## Looking through crystals that contain gallium for a set volume per atom

The task is to find, among 10 crystals that contain gallium, one with a volume per atom of 29.68 Å³, give or take 0.60 Å³. Each candidate is calculated in turn with PET-OMAD-S in UPET.

Each candidate comes with a known mean atomic mass:

```
candidate  structure  mean atomic mass (u)
YScGa4N6          Cm                    41
Al4GaSb5         R3m                    79
GaAgSe2        I-42d                    84
AlGa2InP4        R3m                    51
GaInN2            Cm                    53
Ga4SbP3         Amm2                    62
Ga5As3P2        Imm2                    64
Zr2Al3Ga3      I-4m2                    59
Ga3InSb4        Pmm2                   101
GaIn2AsP2         Cm                    73
```

Past calculations on crystals that contain gallium point to a trend. A higher mean atomic mass mostly comes with a larger volume per atom. This guides the choice of candidates.

1. The first calculation is for GaIn2AsP2. It yields 24.44 Å³.
2. The result is too low. The next pick is GaAgSe2, with a higher mean atomic mass of 84 u. It returns 24.31 Å³.
3. The result for GaAgSe2 moved away from the target, against the rule of thumb. So the mean atomic mass is not all that counts. The search goes on. To raise the result, the next crystal has a higher mean atomic mass: Ga3InSb4, at 101 u. Its calculation gives 29.96 Å³.

That makes this crystal the answer. It took three runs to find it.